I looked for the pressure that brings the Drude plasma energy of Co (fcc) to 7.673 eV, within 0.010 eV, using PBEsol in VASP. Runs are limited to 0, 5, 10 and 20 GPa, and no other settings are available.

At 0 GPa, the first calculation comes out at 7.536 eV. Since the first run used an extreme setting and its value was too low, the search can only move one way from there. The next run, with 10 GPa, gave 7.668 eV. That's within the tolerance, so the search is done.